Finding the biaxial strain in the (001) plane that gives NbAlPb2O6 (P4/mmm) a chosen band gap

For NbAlPb2O6 (P4/mmm), a band gap of 0.919 eV is targeted, with a tolerance of 0.010 eV. The biaxial strain in the (001) plane is varied, and each setting is calculated with PBE in Quantum ESPRESSO. Each calculation must use one of the settings -1, 0, +1 and +2 %. Settings outside this list are not available.

The first run, at 0 %, gives 0.955 eV. Since the value is too high and one run gives no direction, the next run is at +2 %. It yields 0.843 eV. Drawing a straight line through the last two points places the target near +0.6 %. At +1 %, the nearest setting, the result is 0.894 eV. The target of 0.919 eV is not reached within the tolerance by any available setting. It lies between the results for 0 % and +1 %, which are neighbours in the range. The result for +1 % is nearer, at 0.894 eV. A linear estimate puts the target at about +0.6 %.